This search concerns Hf2SiGeO8 (I-4): which biaxial strain in the (001) plane gives a density of 8.25 g/cm³, within 0.01 g/cm³? Each run is a PBEsol calculation in VASP. The settings available for the runs are -0.8, 0, +0.8 and +1.6 %, and no others.

The first run, at 0 %, gives 8.19 g/cm³.

So far the result is too low. We know that stretching a crystal usually lowers its density, so the next run uses -0.8 %. It gives 8.26 g/cm³.

That is within the tolerance, and the search ends after two runs.

Interpolated between the results, the setting for exactly 8.25 g/cm³ is about -0.686 %.